The question for ZnPt (P4/mmm) is at which pressure its elastic constant C13 reaches 188.1 GPa, within 2.0 GPa. We answer it with PBEsol calculations in VASP. For this study, runs are limited to 0, 2.5, 5 and 7.5 GPa, with nothing in between.

We start at 0 GPa and get 174.7 GPa. Run one was already at the end of the range, and the value was too low. That leaves one direction to go, so the next run used 5 GPa. Result: 199.0 GPa. A linear estimate from the last two points puts the target near 2.8 GPa, so we run the closest setting, 2.5 GPa, and get 187.0 GPa. Good enough: it is inside the tolerance band around 188.1 GPa, so no further runs are needed.

The runs described above are gathered in the following table, listed in the order they were run.

\begin{tabular}{lr}
\hline
pressure (GPa) & C13 (GPa) \\
\hline
0 & 174.7 \\
5 & 199.0 \\
2.5 & 187.0 \\
\hline
\end{tabular}